**Finding the share of Li replaced by Cs for a set longitudinal speed of sound in LiBr (rock salt)**

Runs with PBEsol in VASP 6.6.1 determine the share of Li replaced by Cs at which LiBr (rock salt) has a longitudinal speed of sound of 2.593 km/s, within 0.050 km/s. Runs are possible at 0, 25, 50, 75 and 100 % only.

At 0 %, the first calculation gives 3.868 km/s.

The first result, from a setting at the end of the range, lies above the target. The remaining settings all lie on one side, and the search picks 25 % from them. This run returns 3.115 km/s.

The last two runs, joined by a straight line, point to about 42 %. The search takes 50 %, the nearest available, and obtains 2.740 km/s.

Continuing the same way, the search tries 75 %, which yields 2.503 km/s.

The settings 50 % and 75 % are neighbours, and the target of 2.593 km/s lies between their results, but neither result falls within the tolerance. The closest is 75 %, with 2.503 km/s. A straight line between the two results reaches the target at about 66 %.

The following table gives all runs in the order in which they were made.

```
share replaced (%)  longitudinal speed of sound (km/s)
0                                                3.868
25                                               3.115
50                                               2.740
75                                               2.503
```